# Locating the strain along a shortest lattice vector under uniaxial stress that yields a desired band gap for W2Se3S (single layer)

The aim is a band gap of 1.90 eV (tolerance 0.01 eV) for W2Se3S (single layer), to be reached by varying the strain along a shortest lattice vector under uniaxial stress. Calculations use GFN1-xTB in tblite 0.8.0. No setting other than 0, +1, +2 and +3 % can be sampled.

The search begins at 0 %, with a result of 2.08 eV. The first run used a setting at one end of the available range and gave a value above the target, so only settings on one side remain. The next run, at +1 %, gives 2.01 eV. Linear estimation from the two latest runs gives about +2.6 %. The nearest available setting is +3 %, which returns 1.87 eV. The target lies between the results at +1 % and +3 %, so +2 % is next. It gives 1.94 eV. The target of 1.90 eV lies between the results for the neighbouring settings +2 % and +3 %, but neither is within the tolerance. The closest is +3 %, with 1.87 eV. Linear interpolation between the two places the target at about +2.6 %.